## Finding the biaxial strain in the (001) plane that gives Rb2K3Cl5 (C2/m) a desired density

The question here is at which biaxial strain in the (001) plane the density of Rb2K3Cl5 (C2/m) reaches 2.86 g/cm³, within 0.01 g/cm³. Calculations with PBEsol in GPAW 26.7.0 are used to answer it. Calculations are available only at the following settings: -2, -1, 0, +1 and +2 %.

At 0 %, the first run gives 2.84 g/cm³.
The value so far is too low. Since stretching a crystal usually lowers its density, the next setting to try is -2 %, which gives 2.89 g/cm³.
Drawing a straight line through the two most recent results, the target lies at roughly -0.8 %. At the nearest setting, -1 %, the result is 2.86 g/cm³.
This is close enough to 2.86 g/cm³ to end the search, which took three runs in total.

For reference, all of the runs discussed so far are collected in the following table in the order in which they were made.

| strain (%) | density (g/cm³) |
|---|---|
| 0 | 2.84 |
| -2 | 2.89 |
| -1 | 2.86 |